### Finding the share of Sn replaced by Ge at which SnO2 (rutile) reaches a given entropy at 298 K

For SnO2 (rutile), the entropy at 298 K depends on the share of Sn replaced by Ge. The aim is an entropy at 298 K of 17.7 J/(K·mol of atoms), within 0.2 J/(K·mol of atoms). We calculate it with PBEsol in VASP 6.6.1. Calculations are available only at the following settings: 0, 25, 50, 75 and 100 %.

The search starts at 75 %, which gives 15.6 J/(K·mol of atoms).

The value is too low, but one run gives no direction. A further run at 25 % is needed. It yields 17.7 J/(K·mol of atoms). The target of 17.7 J/(K·mol of atoms) is thus met. The search required two runs.